The aim is to find the share of Ni replaced by Pt at which ScNi (CsCl type) has a mean nearest-neighbour distance of 2.7954 Å, to within 0.0060 Å. The runs use LDA in Quantum ESPRESSO. Calculations can be done at 0, 33.3, 66.7 and 100 % and at no other setting.

Run one is at 0 % and yields 2.6675 Å. We started at the end of the range, and the result came out too low. That leaves settings on one side only. Next is 33.3 %, which gives 2.6762 Å. That was the right way, though not far enough. A run further on, at 66.7 %, gives 2.7151 Å. That step went the right way but not far enough, so the next run is further on, at 100 %. It gives 2.7937 Å. Good enough. The search is finished.

For reference, the full set of runs in the order they were done:

```
share replaced (%)  mean nearest-neighbour distance (Å)
0                                                2.6675
33.3                                             2.6762
66.7                                             2.7151
100                                              2.7937
```